I tried to identify which of 12 crystals that contain oxygen has a band gap matching 1.91 eV within 0.20 eV. For this I ran LDA calculations in VASP 6.6.1, one candidate at a time. From earlier calculations, I already knew the formation energy of each candidate. These values are listed here:

| candidate | structure | formation energy (eV/atom) |
|---|---|---|
| Cd2PbO4 | spinel | −1.214 |
| ScNbPb2O6 | Amm2 | −2.654 |
| ScAlO3 | C2/m | −3.615 |
| LiHf2BiO6 | Fm-3m | −2.833 |
| Hf2SiSnO8 | Immm | −3.194 |
| MgP2O6 | C2/m | −2.562 |
| LaAlO3 | R-3c | −3.785 |
| MgSn2O5 | Cmcm | −2.271 |
| Cr2MoO9 | P4/mmm | −1.783 |
| SrCuPbO3 | Imm2 | −1.779 |
| YScTa2O8 | C2 | −3.606 |
| ScInCu2O4 | C2/m | −2.014 |

I chose the next candidate based on earlier results for crystals that contain oxygen, where a higher formation energy usually comes with a smaller band gap.

1. My first calculation was for YScTa2O8, with a result of 3.71 eV.
2. To bring the result down, I went to ScNbPb2O6, which has a higher formation energy (−2.654 eV/atom). Its result was 2.47 eV.
3. Using the last two results for a linear estimate, I expected the target at a formation energy of about −2.224 eV/atom. Among the remaining crystals, MgSn2O5 with −2.271 eV/atom was the nearest, and its result was 2.05 eV.

That meets the target of 1.91 eV within the tolerance, so this is the crystal I wanted, found after three runs.